LaNi5 (P6/mmm): adjusting the share of Ni replaced by Pd to match a given density of states near the Fermi level

The task: find the share of Ni replaced by Pd at which LaNi5 (P6/mmm) has a density of states near the Fermi level of 0.982 states/eV per atom, give or take 0.020 states/eV per atom. Each trial is a PBEsol calculation run in Quantum ESPRESSO. Keep in mind that results can be obtained for 0, 20, 60, 80 and 100 % only, so those are the settings we can check.

Our first try is at 20 %, and it comes out at 1.204 states/eV per atom.

We are above the target and need a second point to find the direction. At 0 %, the result is 1.211 states/eV per atom.

That step was in the wrong direction, so we try 60 % instead. It gives 0.989 states/eV per atom.

That is within the tolerance of the target, so no further runs are needed.